The task in this exercise is to find the pressure that brings the volume per atom of MgO (rock salt) to 8.80 Å³, to within 0.02 Å³, using r2SCAN as implemented in VASP 6.6.1. Calculations are available only at the following settings: 0, 3, 6 and 9 GPa.

The first run, at 0 GPa, gives 9.23 Å³.

So far the result is too high. We know that pressure lowers the volume per atom. Following that, the next run uses 6 GPa and yields 8.93 Å³.

From a linear estimate based on the last two results, the target lies near 8.6 GPa. At 9 GPa, the closest setting, the result is 8.80 Å³.

We have reached the target of 8.80 Å³ within the tolerance, so we stop.